## CdHgSeS (P3m1): finding the biaxial strain in the (0001) plane that gives the wanted maximum zone-centre phonon frequency without LO shift

I wanted the biaxial strain in the (0001) plane at which CdHgSeS (P3m1) has a maximum zone-centre phonon frequency without LO shift of 360.7 cm⁻¹, to within 0.6 cm⁻¹. To find it, I ran Stillinger-Weber in LAMMPS. Runs are possible at -1, 0, +1 and +2 % and at no other settings.

The first run, at 0 %, gives 356.8 cm⁻¹. Too low so far. With only one point the direction is unclear, so the second run is at +1 %, giving 352.8 cm⁻¹.

Drawing a straight line through the last two results puts the target near -1.0 %. So next is -1 %, giving 360.7 cm⁻¹. That is within the tolerance, so the search ends here.